Question: which share of I replaced by H gives NaI (rock salt) an effective hole mass of 1.28 mₑ, to within 0.03 mₑ? Runs with FLEUR at the PBEsol level settle it. The possible settings are 0, 50, 75 and 100 %, and no others.

The first run, at 100 %, gives 1.40 mₑ. Since the first run was already at an end of the range and came out too high, all remaining settings lie on one side. 75 % is next and gives 1.28 mₑ. That meets the target: 75 % gives 1.28 mₑ, after two runs.